**Tuning RhIrO4 (Cmmm) to a wanted lattice parameter b by varying the pressure**

At what pressure does RhIrO4 (Cmmm) reach a lattice parameter b of 6.273 Å, to within 0.007 Å? Calculations with r2SCAN in the unnamed code can settle this. The choice is limited to 0, 4, 8, 12 and 16 GPa, so any answer has to be one of those.

A first calculation at 0 GPa comes out at 6.381 Å. At this point the result is too high. The physics helps here: pressure usually shortens the lattice parameters. So 4 GPa is the sensible next step, and it returns 6.341 Å. A linear estimate from the last two runs says about 10.8 GPa. So the next run is at 12 GPa, the nearest available, giving 6.270 Å. That is within the tolerance, so the search stops here.